Finding the biaxial strain in the (0001) plane that gives TaMoS4 (P-6m2) a chosen in-plane stress

Calculations with PBE+D3(BJ) in GPAW are used to answer one question: at which biaxial strain in the (0001) plane does TaMoS4 (P-6m2) reach an in-plane stress of -3.38 GPa, within 0.70 GPa? Runs can only be made at -2.4, -1.2, +1.2 and +2.4 %.

The first run, at +1.2 %, gives 3.14 GPa. Here the result is too high. Since more stretching needs more tensile stress, we can tell where to look rather than guess. The next run uses -1.2 %, and it yields -3.39 GPa. That value is near enough to the target, so we stop after two runs.